One by one, 14 crystals of space group Immm are calculated with PBEsol in the unnamed code, with the goal of finding a transverse speed of sound of 3.064 km/s within 0.070 km/s.

The volume per atom of every candidate is already known from earlier calculations and is collected below.

| candidate | volume per atom (Å³) |
|---|---|
| Pb3SeS2 | 26.6 |
| Mg2SnS3 | 19.8 |
| AlIn2Fe3Co6 | 12.2 |
| Al2InFe3Co6 | 11.7 |
| Li9Bi2Sb | 17.9 |
| Mg2SnSe3 | 22.6 |
| VCo2 | 10.9 |
| Sc3In2N5 | 11.7 |
| Li9BiSb2 | 17.5 |
| Hf3WO8 | 12.2 |
| Li2FeO2 | 9.3 |
| VPt2 | 14.2 |
| Lu2Se3 | 26.4 |
| Mg2SnTe3 | 27.8 |

Within crystals of space group Immm, earlier results link a larger volume per atom to a lower transverse speed of sound in most cases, which offers a guide for the search.

1. A first calculation on Pb3SeS2 yields 1.991 km/s.
2. This is too low, so a crystal with a smaller volume per atom is chosen next: Li9BiSb2, with a volume per atom of 17.5 Å³. It gives 2.530 km/s.
3. Being below the target, this result leads us to AlIn2Fe3Co6, which has a smaller volume per atom of 12.2 Å³. The calculation returns 3.019 km/s.

The search thus ends with this crystal, which matches the target of 3.064 km/s within the tolerance. In total it took three runs.